# Finding a crystal of the desired volume per atom among crystals of three elements

Among 11 crystals of three elements, one was sought whose volume per atom came to 12.6 Å³, to within 0.7 Å³. The candidates were calculated one by one with PET-OMAD-S, using UPET 0.3.1. The mean atomic mass of each candidate was already known and is listed in the following table.

| candidate | structure | mean atomic mass (u) |
|---|---|---|
| Al4Sb3As | I-42m | 68.52 |
| SrMoO4 | I4_1/a | 41.26 |
| Hf2PC | R-3m | 99.99 |
| SrTiO3 | P6_3/mmc | 36.70 |
| ZrSi2N4 | spinel | 29.06 |
| AlRu4Si3 | Im-3m | 64.44 |
| MgCdS2 | P-4m2 | 50.21 |
| In2SiS | R3m | 72.45 |
| GaInPt | half-Heusler | 126.54 |
| AuBiS2 | P-6m2 | 117.52 |
| VAlB | Cmcm | 29.58 |

In choosing among the candidates, use was made of earlier results for crystals of three elements: those with a higher mean atomic mass had mostly shown a larger volume per atom.

A first calculation, for MgCdS2, gave a volume per atom of 23.6 Å³.

The result exceeded the target, and a candidate with a lower mean atomic mass was chosen, VAlB at 29.58 u. This gave 10.7 Å³.

This was too low, so a crystal with a higher mean atomic mass was taken next: SrTiO3, whose mean atomic mass was 36.70 u. It gave 12.2 Å³.

This result met the target of 12.6 Å³ within the tolerance, so the crystal sought had been identified after three runs.